The formation energy of AlInS3 (R32) depends on the share of S replaced by Se. Target: -0.7901 eV/atom, tolerance 0.0090 eV/atom. Each run is a PBEsol calculation in VASP 6.6.1. We can run at 0, 16.7, 50, 83.3 and 100 % and at no other setting.

At 100 %, the first calculation gives -0.6225 eV/atom. Too high on the first run, which used an end setting. The remaining settings all lie on one side. Next: 50 %. Result: -0.7099 eV/atom. A linear estimate puts the target near 4 %. The run at 0 %, the nearest available, gives -0.8132 eV/atom. A straight line through the last two runs reaches the target at about 11 %. The nearest available setting is 16.7 %. It gives -0.7688 eV/atom. The search ends without a match. 0 % and 16.7 % are neighbours, and their results bracket -0.7901 eV/atom. Both miss the tolerance. The closest is 16.7 % at -0.7688 eV/atom. Linear interpolation puts the target near 9 %.